Among 10 crystals of space group Cm, the crystal with a band gap of 3.750 eV, within 0.090 eV, was searched for by calculating candidates individually with PBE in GPAW. All calculations were carried out on structures relaxed beforehand with LDA. The candidates and their known mean atomic masses are listed in the table below.

| candidate | mean atomic mass (u) |
|---|---|
| Na4SiGeO6 | 24.1 |
| GaAl3As4 | 56.3 |
| Al2InN3 | 35.1 |
| Hg4TeSe3 | 145.9 |
| Si5Sn3 | 62.1 |
| Al2GaInSe6 | 71.2 |
| ScInN2 | 46.9 |
| ScGaN2 | 35.7 |
| ScAlN2 | 25.0 |
| Cd6Te3SeS2 | 100.0 |

In previous work on crystals of space group Cm, crystals with a higher mean atomic mass were found for the most part to have a smaller band gap. This observation informed the order in which candidates were examined. The first candidate, ScInN2, gave a band gap of 1.517 eV. With the result below the target, the search moved to Na4SiGeO6, whose mean atomic mass is lower at 24.1 u, and obtained 3.689 eV. As the value lies within the tolerance, this is the crystal sought, found after two runs.